Target: a density of 6.68 g/cm³ for Ge3SnPb2 (I-4m2), within 0.01 g/cm³. The setting varied is strain along [100] under uniaxial stress, and the density is calculated with PBEsol using VASP 6.6.1. Only the following settings can be checked: 0, +1.5, +3 and +4.5 %.

Run 1 was made at +3 % and gave 6.72 g/cm³.

At this stage the value is too high. Given that stretching a crystal usually lowers its density, +4.5 % is the setting to try. It returns 6.68 g/cm³. That is within tolerance of the target, so the search stops here.